Finding a crystal with a set density of states near the Fermi level among crystals that contain tellurium

The goal is a density of states near the Fermi level of 0.522 states/eV per atom, to within 0.030 states/eV per atom, among 14 crystals that contain tellurium. Candidates are calculated one after another with LDA in Quantum ESPRESSO. All crystal structures had been relaxed with PBEsol before these calculations. The candidates and their known mean atomic mass:

```
candidate	mean atomic mass (u)
Fe2SbTe (P-6m2)	90.26
Cr2SbTe (P-6m2)	88.34
CuTe (rock salt)	95.57
Cd3Te2Se (P-3m1)	111.90
InGeSbTe4 (I-4m2)	117.09
P2TeO2 (I4/mmm)	44.31
V2SbTe (P-6m2)	87.81
Ni6SbTe2 (I4mm)	81.01
HfTeO (P3m1)	107.36
CdPbTe2 (R-3m)	143.70
ZnSnTeSe (R3m)	97.67
GaInTe3 (C2/m)	113.47
ZnPbTeSe (R3m)	119.79
NiTe2 (CdI2 type)	104.63
```

Among crystals that contain tellurium, a higher mean atomic mass has mostly gone with a lower density of states near the Fermi level in earlier results, and the search uses this.

First run: Fe2SbTe, giving 0.835 states/eV per atom.

The result is above the target. We move to a higher mean atomic mass and take InGeSbTe4 (117.09 u), which gives 0.418 states/eV per atom.

A straight line through the last two results gives a target mean atomic mass of about 110.40 u. Cd3Te2Se, at 111.90 u, is the closest one left and yields 0.374 states/eV per atom.

The result for Cd3Te2Se moved away from the target, against the rule of thumb, so the mean atomic mass is not all that matters. Since that is too low, ZnSnTeSe, with a lower mean atomic mass of 97.67 u, is next. Result: 0.262 states/eV per atom.

Against the rule of thumb, the value for ZnSnTeSe is further from the target. The mean atomic mass is clearly not the whole story. Since that is too low, CuTe, with a lower mean atomic mass of 95.57 u, is next. Result: 0.500 states/eV per atom.

This is the crystal that was looked for. Total: five runs.